### Finding the biaxial strain in the (0001) plane that gives LaYO3 (P-3m1) a chosen mean nearest-neighbour distance

For LaYO3 (P-3m1), we look for the biaxial strain in the (0001) plane that gives a mean nearest-neighbour distance of 2.3232 Å (within 0.0005 Å). Calculations with LDA in VASP 6.6.1 will tell us. The available settings are 0, +1.2, +2.4 and +3.6 %. No values in between can be computed here.

Our starting point is 0 %. There the value is 2.3197 Å.

So far the value is too low. Since stretching a crystal usually moves its atoms apart, the search moves to +2.4 %. That run gives 2.3266 Å.

Fit a straight line to the last two points. The target falls at roughly +1.2 %. So we run at +1.2 %, the nearest setting. We get 2.3233 Å.

That meets the tolerance. No further runs are needed.